The volume per atom of NaHO (P2_1/m) is to be brought to 11.14 Å³, within 0.01 Å³, by choosing the strain along [001] under uniaxial stress. The calculations use VASP with PBE. Calculations can be done at -1.6, -0.8, 0, +0.8 and +1.6 % and at no other setting.

Starting at +0.8 %, the result is 11.28 Å³. It is known that stretching a crystal usually gives it more volume. With the current value too high, the search continues at 0 %, which yields 11.23 Å³. The last two runs, joined by a straight line, point to about -1.44 %. At -1.6 %, the nearest setting available, the result is 11.07 Å³. A linear estimate from the last two runs puts the target at about -0.90 %. The nearest available setting, -0.8 %, gives 11.14 Å³. With this value the target of 11.14 Å³ is met, and no further run is needed.